At which pressure does CdO (rock salt) attain an entropy at 298 K of 26.89 J/(K·mol of atoms) (tolerance 0.09 J/(K·mol of atoms))? This is addressed with PBEsol calculations performed in VASP. Calculations are available only at the following settings: 0, 2, 4, 6 and 8 GPa.

At 0 GPa, the initial calculation yields 28.65 J/(K·mol of atoms). With the first result, obtained at the end of the range, exceeding the target, the remaining candidates all lie on one side. 2 GPa follows and yields 28.09 J/(K·mol of atoms). A linear fit to the two most recent results places the target near 6.3 GPa. At 6 GPa, the nearest setting available, the result is 27.13 J/(K·mol of atoms). The step went the right way but fell short. A run further on, at 8 GPa, yields 26.70 J/(K·mol of atoms). The target of 26.89 J/(K·mol of atoms) falls between the results of the adjacent settings 6 GPa and 8 GPa, and neither result lies within the tolerance, so no setting qualifies. The best available is 8 GPa, giving 26.70 J/(K·mol of atoms). Interpolating linearly gives an estimate of about 7.1 GPa.